Finding a set defect formation energy among oxygen vacancies

Aim: find which of 12 oxygen vacancies has a defect formation energy of 6.45 eV, within 0.20 eV. The defect formation energy is calculated with PBE in the unnamed plane-wave code, one candidate at a time.

Known values of maximum shift of a host atom from earlier calculations are given in the table for each candidate.

```
candidate	crystal structure	defect	max. shift of a host atom (Å)
Ba2TiPbO6	P4mm	O vacancy (6-fold site), cell of 39 atoms	0.36
CuAsH2O4	Pna2_1	O vacancy (site 1 of 4), cell of 31 atoms	1.02
Be2Al3GaO8	Pm	O vacancy (site 6 of 8), cell of 41 atoms	0.10
Hf2FeCuO6	R3	O vacancy (3-fold site), cell of 39 atoms	0.60
AlGaO3	R32	O vacancy (site 2 of 2), cell of 39 atoms	0.34
CaO	I4/mmm	O vacancy, +3% biaxial strain in the (001) plane, cell of 31 atoms	0.08
Na2TaNbO6	R3	O vacancy (site 2 of 2), cell of 39 atoms	0.39
B3BiO6	C2	O vacancy (site 2 of 3), cell of 29 atoms	0.55
V2O3	R-3c	O vacancy, cell of 39 atoms	0.08
TaNb2BiO10	Amm2	O vacancy (site 3 of 6), cell of 27 atoms	2.60
Ba2ZrSnO6	Fm-3m	O vacancy, cell of 39 atoms	0.39
Ba2TaAlO6	P4/mmm	O vacancy (next to 1 Al and 1 Ta), cell of 39 atoms	0.19
```

Among oxygen vacancies, a larger maximum shift of a host atom mostly goes with a lower defect formation energy, according to earlier results. We use this to choose the next candidate.

1. Run 1 is for the O vacancy in CuAsH2O4. It gives 1.19 eV.
2. The last result is too low, so the search moves to a smaller maximum shift of a host atom. The O vacancy in CaO (0.08 Å) gives 6.49 eV.

This crystal meets the target. The search is complete.